The task is to find, among 11 crystals that contain barium, one with a longitudinal speed of sound of 3.632 km/s within 0.100 km/s. Each candidate is calculated in turn with PET-OMAD-S in UPET.

The mean nearest-neighbour distance of each candidate is known from earlier calculations:

| candidate | mean nearest-neighbour distance (Å) |
|---|---|
| Ba3SrCl8 (Pm-3m) | 3.0556 |
| Ba2SbCl (R-3m) | 3.3739 |
| BaCd2P2 (P-3m1) | 2.7555 |
| BaSrBrN (P2/m) | 2.8411 |
| Ba3Ge2Pb7 (C2/m) | 3.1742 |
| BaTaO3 (cubic perovskite) | 2.2061 |
| Ba2TeS (P4/mmm) | 3.3386 |
| BaTiF6 (R-3m) | 1.9833 |
| BaAl4 (I4/mmm) | 2.8365 |
| BaAlGa (P-6m2) | 2.9132 |
| BaMg2Si2 (I4/mmm) | 2.7716 |

For crystals that contain barium, earlier results suggest that a larger mean nearest-neighbour distance mostly comes with a lower longitudinal speed of sound. The candidates are picked with this in mind.

Candidate one, BaMg2Si2, has a longitudinal speed of sound of 5.441 km/s.

The result lies above the target, so Ba2SbCl, whose mean nearest-neighbour distance is larger at 3.3739 Å, is tried. It gives 2.938 km/s.

Next comes Ba3Ge2Pb7, whose mean nearest-neighbour distance of 3.1742 Å is nearest to 3.2069 Å, where a straight line through the last two results reaches the target. It gives 2.329 km/s.

Contrary to expectation, the value for Ba3Ge2Pb7 lies further from the target. Clearly more than mean nearest-neighbour distance matters, so the search goes on. To bring the value up, BaAl4 is taken next, since its mean nearest-neighbour distance is smaller (2.8365 Å). The result is 4.873 km/s.

From the last two results, a linear estimate points to a mean nearest-neighbour distance of about 3.0012 Å. Of the remaining crystals, Ba3SrCl8, at 3.0556 Å, is nearest. It gives 3.619 km/s.

Since this result meets the target within the tolerance, this crystal is the answer.